Problem: at which biaxial strain in the (0001) plane does the density of NbMoTeSe3 (P3m1) reach 6.95 g/cm³, within 0.02 g/cm³? I answer this with LDA calculations in SIESTA 5.4.2. Runs are only possible at -1.6, -0.8, 0, +0.8 and +1.6 %.

A first run at 0 % yields 7.12 g/cm³. With the value too high, I use the fact that stretching a crystal usually lowers its density and pick +0.8 % next. This gives 7.03 g/cm³. A linear estimate from the last two runs puts the target at about +1.51 %. I use the nearest setting, +1.6 %, and obtain 6.95 g/cm³. With this I have met the target of 6.95 g/cm³ after three runs.